Matching a set Debye temperature among crystals of space group R3 that contain oxygen

Using CHGNet 0.3.0 in the chgnet package, candidates from 13 crystals of space group R3 that contain oxygen are calculated in turn to find a Debye temperature of 551.03 K, within 7.00 K.

The mean atomic mass is already known for every candidate and is listed below.

| candidate | mean atomic mass (u) |
|---|---|
| ScFeBi2O6 | 61 |
| LaScRuBiO6 | 59 |
| Ti2CdNiO6 | 36 |
| Hf2FeNiO6 | 57 |
| Fe2RuBiO6 | 52 |
| LaFe2BiO6 | 56 |
| ZrTiCoNiO6 | 35 |
| HfTiNi2O6 | 44 |
| Ti2FeRuO6 | 35 |
| InFe2BiO6 | 53 |
| InNi2PO6 | 36 |
| Mg2TaMoO6 | 42 |
| MgTi2NiO6 | 27 |

For crystals of space group R3 that contain oxygen, earlier calculations found a lower Debye temperature mostly where the mean atomic mass is higher. The next candidate is picked on that basis. The search begins with InFe2BiO6, whose Debye temperature is 350.97 K. That is below the target, so the next candidate should have a lower mean atomic mass: ZrTiCoNiO6, whose mean atomic mass is 35 u. It gives 409.51 K. To raise the result, the next crystal has a lower mean atomic mass: MgTi2NiO6, at 27 u. Its calculation gives 554.98 K. The search ends here, with this crystal as the answer.